### Solution sheet: band gap of crystals that contain strontium

The candidates are 14 crystals that contain strontium. The goal is a band gap of 1.07 eV, within 0.10 eV. We calculate the band gap of one candidate after another, with PBEsol in CP2K 2026.2. Each candidate's mean atomic mass is known in advance. It is given below.

| candidate | mean atomic mass (u) |
|---|---|
| Ba2SrZr3O9 (Pmm2) | 52.0 |
| Sr2ZrPbO6 (Amm2) | 57.0 |
| SrAlSi (P-6m2) | 47.6 |
| SrMoTeO6 (P312) | 45.2 |
| SrTaNO2 (C2/m) | 62.9 |
| Sr3Al6In2CdSb3 (P31m) | 75.5 |
| Sr2MgWO6 (I4/m) | 47.9 |
| Cs5Sr2Bi3 (I4/mmm) | 146.7 |
| SrCaTi2O6 (I-42m) | 31.9 |
| SrSn (Cmcm) | 103.2 |
| Sr2ZrRuO6 (I4/m) | 46.4 |
| Sr2TiTaNi2As4 (C222) | 82.1 |
| SrSnTe2 (P4/mmm) | 115.4 |
| SrZn2O3 (Immm) | 44.4 |

Among crystals that contain strontium, earlier results link mean atomic mass and band gap. A higher mean atomic mass mostly means a smaller band gap. We pick candidates on that basis.

We begin with Cs5Sr2Bi3 and get 0.00 eV.

The result is below the target. We pick a crystal with a lower mean atomic mass. This is SrSnTe2, at 115.4 u. It gives 0.35 eV.

A straight line through the last two results puts the target at a mean atomic mass of about 51.0 u. Of those left, Ba2SrZr3O9 comes nearest, with 52.0 u. It gives 3.21 eV.

A linear estimate from the last two results gives a mean atomic mass of about 99.4 u. The closest remaining candidate is SrSn (103.2 u). Its result is 0.00 eV.

The last two results give a straight line. The target lies at a mean atomic mass of about 86.1 u. Of the candidates left, Sr2TiTaNi2As4 is closest (82.1 u). It gives 0.00 eV.

Below the target. The next candidate, SrTaNO2, has a lower mean atomic mass of 62.9 u. It gives 1.02 eV.

This is the crystal we were looking for.